### Selecting one of the scandium vacancies by its defect formation energy

Among 8 scandium vacancies, we look for one with a defect formation energy of 10.228 eV within 0.070 eV. The defect formation energy is calculated for one candidate at a time with LDA in VASP 6.6.1. Previous calculations give the outward shift of the neighbours of all candidates. They are shown in the following table.

\begin{tabular}{lrrr}
\hline
candidate & crystal structure & defect & mean outward shift of neighbours (Å) \\
\hline
ScN & rock salt & Sc vacancy, cell of 31 atoms & 0.12 \\
ScAlO3 & R-3 & Sc vacancy, cell of 39 atoms & 0.13 \\
ScAlInN3 & P3m1 & Sc vacancy, cell of 23 atoms & 0.11 \\
ScZr2C3 & I4/mmm & Sc vacancy, cell of 29 atoms & 0.13 \\
ScAlN2 & R-3m & Sc vacancy, +2\% biaxial strain in the (0001) plane, cell of 31 atoms & 0.10 \\
Sc7AlN8 & Cmmm & Sc vacancy (site 2 of 3), cell of 31 atoms & 0.13 \\
YSc2AlN4 & R3m & Sc vacancy (site 2 of 2), cell of 31 atoms & 0.13 \\
YSc5N6 & P-3m1 & Sc vacancy (site 2 of 3), cell of 35 atoms & 0.16 \\
\hline
\end{tabular}

The choice of candidates is guided by earlier results for scandium vacancies. In these, the defect formation energy is mostly higher when the outward shift of the neighbours is larger. The first candidate is the Sc vacancy in ScN, with a defect formation energy of 5.343 eV. The value lies below the target. The next choice is the Sc vacancy in YSc5N6, with a larger outward shift of the neighbours of 0.16 Å. It gives 10.205 eV. This value is within the tolerance. The search ends with this crystal, after two runs.